## Crystals of space group I-42d screened for a target band gap

Among 10 crystals of space group I-42d, one is sought with a band gap of 1.645 eV, within 0.050 eV. Since each band gap must be calculated with SCAN in VASP, the candidates are taken one by one.

The table below lists the volume per atom of every candidate, taken from earlier calculations.

```
candidate  volume per atom (Å³)
MgHgSe2                  27.477
MgHgTe2                  33.842
ZnSnSb2                  31.127
SiGe2Sn                  24.640
AlAgSe2                  24.355
BeSiN2                    8.293
MgSiAs2                  23.262
MgSiP2                   20.691
MgHgS2                   23.942
ZnGeP2                   19.855
```

Since earlier results for crystals of space group I-42d show that a larger volume per atom mostly comes with a smaller band gap, the candidates are chosen with this in mind. We begin with ZnSnSb2, which gives 0.000 eV. The value is below the target, which points to a smaller volume per atom. Accordingly, MgSiP2 (volume per atom 20.691 Å³) is calculated and gives 1.624 eV. This agrees with the target of 1.645 eV within the tolerance, which identifies the crystal sought after two runs.